A target band gap among crystals that contain aluminium

Calculations with PBE+rVV10L in VASP search 8 crystals that contain aluminium for a band gap of 3.11 eV, within 0.08 eV. One candidate is calculated at a time. The crystal structures had been relaxed with r2SCAN before these calculations.

The mean atomic mass is already available for each candidate. It is shown in the table.

```
candidate   structure  mean atomic mass (u)
InAlN2          P-6m2                 42.45
TiAl6Ru3         Amm2                 51.30
Zr5Al2C3         R-3m                 54.61
ZrAl2PbO6       I-42m                 44.84
Mg3AlGaO6         R3m                 24.15
Sc3AlIn3N7         Cm                 43.17
Zn3AlInO6         R3m                 39.45
LaNbAlPbO6      F-43m                 56.20
```

For crystals that contain aluminium, earlier results link a higher mean atomic mass with a smaller band gap in most cases. The choice of the next candidate followed this rule.

1. The search begins with Zr5Al2C3, which gives 0.00 eV.
2. This falls short of the target. Mg3AlGaO6 is chosen next, since its mean atomic mass of 24.15 u is lower. The result is 3.10 eV.

The crystal meets the condition. The search took two runs.